**Matching a required effective hole mass within crystals of four elements**

This section searches 8 crystals of four elements for an effective hole mass of 0.24 mₑ, with a tolerance of 0.05 mₑ. Each candidate is calculated in turn with LDA using SIESTA. The geometries had been optimized with HSE06 prior to the calculations reported here.

The following table reports the band gap of each candidate from earlier calculations.

```
candidate     structure  band gap (eV)
MgSnSbP      I2_12_12_1          0.374
Cu4SiGeS6            P1          0.762
NbAg3Te3Se         Ima2          1.052
MgAlNO           Pmc2_1          2.925
Y2Cu3BiO6          C2/m          2.377
Ca2Mg4Se3S3        P2/c          2.364
AlCdNO           Pmc2_1          0.800
CuAgSb2S4        Pmn2_1          0.817
```

Within crystals of four elements, earlier results link a larger band gap to a larger effective hole mass in most cases. The candidates are chosen accordingly.

Starting with Y2Cu3BiO6, the effective hole mass is found to be 1.83 mₑ. To bring the value down, the next candidate is MgSnSbP, with a smaller band gap of 0.374 eV. Its result is 0.13 mₑ. A linear estimate from the last two results puts the target near a band gap of 0.504 eV. The nearest remaining candidate is Cu4SiGeS6 (0.762 eV), which yields 0.46 mₑ. After three runs, the search is closed without a result. The rule used to guide it, combined with the values found, requires a band gap between 0.374 eV and 0.762 eV, and none of the candidates not yet tried lies in that range. Of the crystals computed, MgSnSbP came closest, with 0.13 mₑ.